At what biaxial strain in the (0001) plane does Ge7Sn (P3m1) reach a density of 5.22 g/cm³, to within 0.01 g/cm³? To find out, we run SevenNet-0 calculations in SevenNet 0.13.0 at several settings. The set of settings that can be run is fixed to -1.5, 0, +1.5 and +3 %.

Our first setting is 0 %, which gives 5.13 g/cm³. So far the value is too low, and stretching a crystal usually lowers its density. That points to -1.5 % as the next setting, and it gives 5.22 g/cm³. This meets the target within the tolerance. The search took two runs in total.